Goal of this search: a transverse speed of sound of 4.200 km/s for SnO2 (rutile), with a tolerance of 0.050 km/s. The setting varied is share of Sn replaced by Ge. Calculations use PBEsol in VASP 6.6.1. The choice of settings is fixed. Calculations can be done at 25, 50, 75 and 100 %, and at no other values.

At 100 %, the first run gives 4.649 km/s. Because the first run sat at the end of the range and came out too high, only one side can be searched. 50 % is tried next. It yields 3.812 km/s. By a straight line through the last two points, the target lies at about 73 %. The run at 75 %, the nearest setting, gives 4.171 km/s. That is close enough to 4.200 km/s. The search stops after three runs.